Ta2N (CdI2 type): choosing the strain along [0001] under uniaxial stress to reach a target volume per atom

The question here is at which strain along [0001] under uniaxial stress the volume per atom of Ta2N (CdI2 type) reaches 13.092 Å³, within 0.006 Å³. We answer it with PBEsol calculations in VASP. For this question the available settings are -3.6, -2.4, -1.2 and 0 %. Intermediate values cannot be run.

We start at -2.4 % and obtain 13.142 Å³. The result so far is too high, and stretching a crystal usually gives it more volume. On that basis the search continues with -3.6 %, which returns 13.095 Å³. The run at -3.6 %, with 13.095 Å³, is within tolerance, so -3.6 % is the answer. In total we needed two runs.